# Identifying a crystal with a specified effective hole mass among crystals that contain aluminium

Calculations with PBEsol+D3 in GPAW were used to find which of 12 crystals that contain aluminium has an effective hole mass of 0.163 mₑ, within 0.020 mₑ. We calculated one candidate at a time. The band gap of each candidate is known from earlier calculations and is listed below.

```
candidate    structure  band gap (eV)
Li3Al2GaS6          C2            1.6
Al2CdS4         spinel            2.5
Ga3AlN4           P3m1            2.2
AlGa2As3            Cc            1.0
Ga3AlAs4          P3m1            0.7
Al4Sb3As          Amm2            0.5
AlGaAsP            R3m            1.2
Al3SbAs2          P3m1            0.7
AlGa2As2P         Imm2            1.3
Al2Ga4AsP5          P1            1.4
AlInAs2          P-4m2            0.8
Al2Ga4As3P3         P1            1.3
```

Among crystals that contain aluminium, a larger band gap mostly goes with a larger effective hole mass, according to earlier results. We use this to guide the search.

For the first candidate, AlInAs2, the effective hole mass came out as 0.125 mₑ. With the result below the target, we turned to AlGa2As3, whose band gap of 1.0 eV is larger. It yielded 0.164 mₑ. It is therefore the crystal that was looked for. The search required two runs.